The aim is to find, among 13 films with (110) faces, one with an electron affinity of 4.7 eV (tolerance 0.1 eV). Candidates are calculated one by one using PBE in Quantum ESPRESSO.

Values of mean nearest-neighbour distance from earlier calculations are listed for every candidate below.

```
candidate     crystal structure                    film  mean nearest-neighbour distance (Å)
Sr2SeS(110)              P4/mmm                   9.3 Å                                3.032
InBi(110)           zinc blende                   9.7 Å                                2.953
SnSiO4(110)            I4_1/amd                   9.3 Å                                1.735
Pb6SeS5(110)               P2/m                   3.7 Å                                2.653
AgPS3(110)                 C2/m                  11.3 Å                                2.142
V2Mn2O7(110)               C2/m                  15.3 Å                                1.795
ZnO(110)            zinc blende                   8.2 Å                                1.944
Ga2SbAs(110)                  –  9 Å, As at the surface                                2.563
VCrO4(110)                 Cmcm                   9.3 Å                                1.739
YScN2(110)               P4/mmm                  11.8 Å                                2.279
AlSb(110)           zinc blende                  13.2 Å                                2.682
SiS2(110)                 I-42d                  10.0 Å                                2.095
Na2HgO2(110)                  –  7 Å, Hg at the surface                                2.142
```

The choice was guided by earlier results for films with (110) faces: where the mean nearest-neighbour distance is larger, the electron affinity is mostly smaller.

1. A first calculation for SnSiO4(110) returns 6.1 eV.
2. To bring the value down, a candidate with a larger mean nearest-neighbour distance is needed. YScN2(110), whose mean nearest-neighbour distance is 2.279 Å, gives 3.1 eV.
3. Taking the last two results as points on a straight line places the target at a mean nearest-neighbour distance near 1.989 Å. With 1.944 Å, ZnO(110) is the nearest remaining candidate. It gives 4.7 eV.

The search ends with this crystal, whose result is within the tolerance.